The uniaxial stress of RbLuSe2 (R-3m) should come to -1.73 GPa, within 0.20 GPa. The strain along [0001] under uniaxial stress that achieves this is sought with SevenNet-0+D3(BJ) in SevenNet 0.13.0. At -3, -1.5, +1.5 and +3 % a run is possible, and at no other setting.

At -1.5 %, the first result is -0.90 GPa. So far the result is too high, and more stretching needs more tensile stress. That points to -3 %, which gives -1.74 GPa. Here the search ends, since the result is within the tolerance.